## A search among crystals of three elements for a given density: progress report

Which of the 9 crystals of three elements reaches a density of 4.3 g/cm³, within 0.2 g/cm³? We answer this by calculating candidates one at a time with PET-OMAD-S in UPET 0.3.1.

Below is the mean atomic mass of each candidate, which is available before any of the new calculations.

| candidate | mean atomic mass (u) |
|---|---|
| TiAl4W (Amm2) | 57 |
| Al2CdS4 (spinel) | 42 |
| Hf3GeO8 (Amm2) | 61 |
| KAgTe (P4/nmm) | 92 |
| Zr2CN (P-6m2) | 52 |
| InCuAg2 (P-6m2) | 99 |
| RbLaO2 (R-3m) | 64 |
| Al2CdS4 (I-4) | 42 |
| Ti3SiB2 (P6_3/mmc) | 32 |

We let earlier results guide the search. For crystals of three elements, those with a higher mean atomic mass have mostly shown a higher density. We started with Hf3GeO8, which gives 9.5 g/cm³. Since the value is too high, we picked Ti3SiB2, which has a lower mean atomic mass of 32 u. The result is 4.2 g/cm³. That matches the target of 4.3 g/cm³ within the tolerance, and the search ends after two runs.